The minimum direct gap of Ga2AsP (P-4m2) should come to 0.71 eV, within 0.02 eV. The question is which biaxial strain in the (001) plane achieves this, and PBE+D3 calculations in GPAW 26.7.0 settle it. Runs were possible at a fixed set of values, namely 0, +0.75, +1.5 and +2.25 %.

We start at +2.25 %. The result is 0.59 eV. The first result, from an end of the range, was too low. All remaining settings lie on one side of it. The next choice is +1.5 %. That run returns 0.70 eV. The value falls within the tolerance. With two runs, the search is complete.